Screening crystals of three elements for a given minimum optical phonon frequency

Using PBEsol in the unnamed plane-wave code, we calculate the minimum optical phonon frequency of 9 crystals of three elements one by one until a value of 99.2 cm⁻¹, within 3.0 cm⁻¹, is found.

The volume per atom of each candidate is known from earlier calculations and is listed below.

```
candidate  structure  volume per atom (Å³)
Ca2SnO4         Imma                  14.5
Hf4CN2        I4/mmm                  13.3
InAg6Sn        Fm-3m                  17.9
Ga3As2N        I-4m2                  18.3
Y2CO            R-3m                  14.9
TaMoC2         P-3m1                  10.9
Ag3AsO4          R3c                  14.2
AlCuRu          I4mm                  12.8
TiAl10W         P312                  15.5
```

The choice of candidates follows a trend from earlier results for crystals of three elements: a larger volume per atom mostly comes with a lower minimum optical phonon frequency. The first candidate is Ag3AsO4, with a calculated minimum optical phonon frequency of 36.2 cm⁻¹. This is below the target, so a crystal with a smaller volume per atom is next: AlCuRu, with 12.8 Å³. It gives 189.1 cm⁻¹. A straight line through the last two results puts the target at a volume per atom of about 13.6 Å³. Of the remaining candidates, Hf4CN2 comes nearest (13.3 Å³), and it gives 128.7 cm⁻¹. The results indicate that the wanted crystal should have a volume per atom between 13.3 Å³ and 14.2 Å³, in line with the rule used to select candidates. None of the candidates not yet computed lies in this range. The closest value obtained was 128.7 cm⁻¹, for Hf4CN2, with 99.2 cm⁻¹ as the target. The search comprised three runs in total.